Locating the biaxial strain in the (0001) plane at which GaN (wurtzite) attains a prescribed phonon-limited hole mobility at 300 K

The question here is at which biaxial strain in the (0001) plane the phonon-limited hole mobility at 300 K of GaN (wurtzite) reaches 135 cm²/(V s), within 4 cm²/(V s), and calculations with PBEsol in Quantum ESPRESSO are used to answer it. For the mobility, the bands were fitted to HSE06 in VASP, and the electron–phonon couplings come from a GGA in Quantum ESPRESSO. It should be kept in mind that the available settings are restricted to 0, +1, +2 and +3 %, and no calculation can be performed between or beyond them.

The search opens with a run at 0 %, which gives 60 cm²/(V s). Since the first run used a boundary setting and fell short of the target, there was no choice about the direction in which to proceed. The following run, with +1 %, gave 90 cm²/(V s). The direction was right but the step too small, so the next run is made further on, at +2 %, and gives 136 cm²/(V s). With this value inside the tolerance, the search comes to an end. Interpolating between the runs, one would reach exactly 135 cm²/(V s) at about +1.98 %.